Task: find the strain along [001] under uniaxial stress that brings the mean nearest-neighbour distance of FeNi6Pt (P4/mmm) to 2.5073 Å (tolerance 0.0005 Å). Method: PBE, program: VASP. Only the following settings are available for calculation: -1.5, -0.75, 0, +0.75 and +1.5 %.

Starting at 0 % gives 2.5043 Å. With the value too low, the next setting is chosen on the side indicated by physics: stretching a crystal usually moves its atoms apart. This gives +0.75 %, with the result 2.5070 Å. This meets the target 2.5073 Å within the tolerance. The search ends, having taken two runs.